Using HSE06@PBE in GPAW, the band gap of 10 crystals of space group Pm is calculated one candidate at a time until one lies within 0.100 eV of 2.490 eV. Structural relaxation was done separately, with PBEsol, before these calculations. The mean atomic mass of each candidate is already known and is listed below.

| candidate | mean atomic mass (u) |
|---|---|
| Rb2Se3N2O3 | 48.4 |
| AlGaSbAs | 73.3 |
| MgZnCd2Se4 | 78.8 |
| Na2H2SO | 16.0 |
| AlIn3As4 | 83.9 |
| Zn3CdO4 | 46.6 |
| Zr3HfS8 | 59.1 |
| Mg2ZnCdS2O2 | 40.3 |
| Zr3HfSe8 | 90.3 |
| Zr3HfO8 | 48.3 |

For crystals of space group Pm, earlier results indicate that the band gap is mostly smaller where the mean atomic mass is higher. The choice of candidates follows this. The search begins with Rb2Se3N2O3. Its band gap is 2.312 eV. This lies below the target. With its lower mean atomic mass of 46.6 u, Zn3CdO4 is calculated next and gives 1.937 eV. The result for Zn3CdO4 moved away from the target, against the rule of thumb, so the mean atomic mass is not all that counts. The search continues. Being below the target, this calls for a lower mean atomic mass. Mg2ZnCdS2O2, at 40.3 u, gives 2.424 eV. This crystal satisfies the tolerance and is the one looked for, and the search concludes after three runs.